Among 11 crystals with the cubic Laves structure, the one with a density of 10.5 g/cm³, within 0.4 g/cm³, is sought. The density is calculated for one candidate at a time, with PW91 in SIESTA. The mean atomic mass of each candidate is available beforehand. It is shown here.

```json
[
  {"candidate": "TaV2", "mean atomic mass (u)": 94},
  {"candidate": "SrIr2", "mean atomic mass (u)": 157},
  {"candidate": "LaAl2", "mean atomic mass (u)": 64},
  {"candidate": "BaAl2", "mean atomic mass (u)": 64},
  {"candidate": "Fe2Ni", "mean atomic mass (u)": 57},
  {"candidate": "MgZn2", "mean atomic mass (u)": 52},
  {"candidate": "LuAl2", "mean atomic mass (u)": 76},
  {"candidate": "ScAl2", "mean atomic mass (u)": 33},
  {"candidate": "ZrW2", "mean atomic mass (u)": 153},
  {"candidate": "MgW2", "mean atomic mass (u)": 131},
  {"candidate": "SrAl2", "mean atomic mass (u)": 47}
]
```

The choice is guided by earlier results for crystals with the cubic Laves structure. In these, a higher mean atomic mass mostly went with a higher density.

1. The first candidate is BaAl2. Its density comes out as 4.1 g/cm³.
2. Too low a value is found. Next comes MgW2, whose mean atomic mass is higher, at 131 u. The result is 11.8 g/cm³.
3. The result is too high. A lower mean atomic mass is therefore sought. TaV2 is chosen (94 u), and it gives 10.3 g/cm³.

This crystal is accordingly the one looked for, and no further crystals are examined.